At which biaxial strain in the (001) plane does the strain normal to the plane of MgCd2SnO4 (Pmm2) come to 1.00 %, within 0.30 %? I settle this with PET-MAD-S 1.6 calculations in UPET 0.3.1. I can run the calculations only at the following settings: -1.6, -0.8, +0.8 and +1.6 %.

At +1.6 %, the first calculation yields -2.67 %. The result so far is too low. Since a crystal that is stretched in a plane usually gets thinner across it, I move to +0.8 %, which gives -1.22 %.

A straight line through the last two runs reaches the target at about -0.42 %. The nearest available setting is -0.8 %, which gives 1.20 %. This is close enough to 1.00 %, so no further run is needed.